# Finding the strain along [100] under uniaxial stress at which Si2GeSn2 (Imm2) reaches a target volume per atom

We determine at what strain along [100] under uniaxial stress the volume per atom of Si2GeSn2 (Imm2) comes to 26.489 Å³ within a tolerance of 0.030 Å³. The calculations are carried out with r2SCAN in the unnamed code. Runs are available at -1.2, 0, +1.2 and +2.4 % and at no other setting.

The first run, at 0 %, gives 26.116 Å³. As the current result is too low and stretching a crystal usually gives it more volume, the search continues on the side this indicates, with +1.2 %. That run gives 26.300 Å³. The linear estimate from the last two runs places the target at roughly +2.4 %, so the next run is made at +2.4 %, the nearest setting available. It gives 26.480 Å³. With this value inside the tolerance, the search is complete after three runs.